Looking through films with (110) faces that contain aluminium for the right work function

In this example we search 9 films with (110) faces that contain aluminium for one with a work function of 4.039 eV, within 0.030 eV. Each candidate's work function is calculated in turn with PBEsol in GPAW 26.7.0. Earlier calculations provide the following values of the mean nearest-neighbour distance for the candidates.

| candidate | crystal structure | film | mean nearest-neighbour distance (Å) |
|---|---|---|---|
| V2ZnAl(110) | P4/mmm | 3.7 Å | 2.5117 |
| TiAlCoRh(110) | P4mm | 8.5 Å | 2.4633 |
| AlFeCoNi(110) | P4mm | 8.1 Å | 2.3886 |
| Al2CoCu(110) | P4/mmm | 6.0 Å | 2.4544 |
| Al3Ag2(110) | – | 7 Å, Ag at the surface | 2.6931 |
| AlCu2Au(110) | Pmmm | 4.4 Å | 2.5900 |
| TiAlCoCu(110) | P4mm | 7.9 Å | 2.4322 |
| Li2AlAg(110) | F-43m | 6.6 Å | 2.6161 |
| Al(110) | – | 7 Å, Al at the surface | 2.7744 |

We can use earlier results for films with (110) faces that contain aluminium here: those with a larger mean nearest-neighbour distance mostly have a smaller work function, so this guides the choice.

1. First, AlCu2Au(110): the calculation gives 4.766 eV.
2. Too high. Following the rule of thumb, we move to a larger mean nearest-neighbour distance and try Al(110) (2.7744 Å), which gives 4.019 eV.

The result is near enough to 4.039 eV, and this crystal is the one we wanted.